From a set of 12 crystals that contain chlorine, a crystal with a bulk modulus of 36 GPa, allowing a deviation of 1 GPa, is to be found. Each candidate is calculated individually in UPET 0.3.1 at the PET-OMat-S level.

The formation energy of each candidate, known from earlier calculations, is listed below.

| candidate | structure | formation energy (eV/atom) |
|---|---|---|
| CsRbSn4Br5Cl5 | P1 | -1.33 |
| SrCdPCl | Pmm2 | -1.04 |
| Sr4H4Br3Cl | I4mm | -1.52 |
| CsCaCl3 | cubic perovskite | -2.46 |
| LiAg3Cl4 | P-43m | -0.94 |
| CsGeI2Cl | Pmmm | -1.09 |
| MnCrTl2Cl6 | P4/mmm | -1.19 |
| Na4MnNiCl8 | P2/m | -1.55 |
| MnCdAsCl | R3m | -0.30 |
| CsNiCl3 | P6_3/mmc | -1.39 |
| NiAgAsCl | R3m | -0.22 |
| CsZrCl3 | P6_3/mmc | -1.87 |

Earlier results for crystals that contain chlorine show that those with a higher formation energy mostly have a higher bulk modulus. This is used to guide the choice of candidates.

The calculation of Sr4H4Br3Cl is carried out first and gives 30 GPa.

The last result falls short of the target. A candidate with a higher formation energy is therefore calculated: MnCrTl2Cl6 (-1.19 eV/atom), which yields 36 GPa.

The search ends here, since this crystal reaches the target of 36 GPa within the tolerance after two runs.